## Searching films that contain titanium for a chosen ionisation energy

The task: find, among 11 films that contain titanium, a crystal whose ionisation energy is 6.963 eV, within 0.100 eV. Each candidate gets its own PBEsol calculation in VASP 6.6.1. We already know the band gap of each candidate from previous calculations. The values are as follows.

```
candidate      crystal structure                    film  band gap (eV)
KTiPBr(11-20)                R3m                   3.8 Å           0.27
HfTiO4(001)                 C2/m                  14.5 Å           2.92
MgTi2O5(001)                Cmcm                  10.0 Å           2.24
HfTiTeO3(001)                  –  7 Å, Te at the surface           0.49
TiSnSe4(110)                Imma                   5.2 Å           0.43
Cs2TiCl6(111)              Fm-3m                  11.8 Å           2.32
ZrTiO4(010)                   Pc                  14.9 Å           2.98
TiAg4S4(100)               I-42m                   5.9 Å           1.31
TiAlN2(11-20)               P3m1                   6.3 Å           0.39
Ti2N2O(010)               Cmc2_1                  12.0 Å           2.00
TiSnS4(110)                 Imma                   5.0 Å           0.73
```

For films that contain titanium, earlier results link a larger band gap to a higher ionisation energy in most cases. We let this steer the search.

First we calculate TiSnS4(110), which gives an ionisation energy of 6.014 eV. The result falls short, so we pick TiAg4S4(100), whose band gap is larger at 1.31 eV. We obtain 5.862 eV. The result for TiAg4S4(100) moves away from the target, against the rule of thumb, so the band gap does not decide everything. Since the value lies below the target, we move to a larger band gap and take MgTi2O5(001), at 2.24 eV. It yields 6.131 eV. Too low. A larger band gap should help, so we try HfTiO4(001) (2.92 eV) and get 6.912 eV. That value matches the target, 6.963 eV, and the search ends after four runs.